Searching among crystals that contain niobium for a given effective hole mass

Worked exercise: from a list of 11 crystals that contain niobium, identify one with an effective hole mass of 3.5 mₑ, give or take 0.1 mₑ. The calculations use PBEsol in GPAW 26.7.0 and are done one by one.

The table below gives the band gap of each candidate, taken from earlier calculations.

```
candidate          band gap (eV)
LuNbO4 (P-4m2)              1.34
ScNbO4 (Pc)                 2.66
NaNbS3 (R3c)                0.74
LaLuNb2S8 (I-4)             0.86
KLaNbBiO6 (F-43m)           0.52
Sc2TaNbO8 (P1)              2.73
LaLuTaNbO8 (P2)             3.55
NbBO4 (I4_1/amd)            2.75
Na2TaNbS6 (R3)              1.35
BaSrNb4O12 (P2/m)           3.61
Hf2NbAlO8 (Cmm2)            2.50
```

Among crystals that contain niobium, a larger band gap has mostly gone with a larger effective hole mass in earlier results, and this guides which candidate to try.

Starting with Sc2TaNbO8, the calculation gives 3.7 mₑ.

To bring the value down, we move to Hf2NbAlO8, whose band gap of 2.50 eV is smaller. Its result is 1.9 mₑ.

Drawing a straight line through the two most recent results, we expect the target near a band gap of 2.70 eV. The closest remaining candidate is ScNbO4, at 2.66 eV, which yields 3.5 mₑ.

This is the crystal that meets the target of 3.5 mₑ, and we stop after three runs.